The task is to identify which of 12 crystals of space group C2/m has a Debye temperature of 424.64 K, within 6.00 K. The Debye temperature is calculated with EAM in LAMMPS, one candidate at a time.

Known values of the mean atomic mass are listed for each candidate in the table below.

```
candidate,mean atomic mass (u)
FePd3,94
Fe3Pd,68
FeNi6,58
W5Mo2,159
Ta2WMo2,148
CoCu3,62
FeNi2Mo2,73
Al3Cu4,48
Fe3CoNi2,57
CoCuAu2,129
Pd2Pt3,160
CoNi2Pt3,127
```

For crystals of space group C2/m, earlier results indicate that the Debye temperature is mostly lower where the mean atomic mass is higher. This trend is used to choose the next candidate.

Starting with Ta2WMo2, one obtains a Debye temperature of 345.88 K.

The value is below the target. A lower mean atomic mass is therefore sought, and FePd3 (94 u) is calculated next, giving 311.48 K.

Against the expected tendency, FePd3 gives a value further from the target. This shows that the mean atomic mass alone does not determine the outcome, and the search proceeds. Since the result is too low, the search moves to a lower mean atomic mass. The candidate Al3Cu4, whose mean atomic mass is 48 u, gives 422.90 K.

This result matches the target within the tolerance, so the crystal is the one being looked for. The search required three runs.